### Which share of Sn replaced by Si gives Sn (I4_1/amd) the wanted volume per atom

We search for the share of Sn replaced by Si that brings the volume per atom of Sn (I4_1/amd) to 21.2 Å³, with a tolerance of 0.6 Å³. Each run uses PET-OMAD-S in UPET 0.3.1. The calculations can be set up for the following settings and no others: 0, 12.5, 50, 75 and 100 %.

At 100 %, the first calculation yields 15.0 Å³. The first result, taken at an end of the range, was too low. This leaves only one direction open. Running with 50 % gives 21.1 Å³. The deviation from the target of 21.2 Å³ is within the tolerance, so no further runs are needed.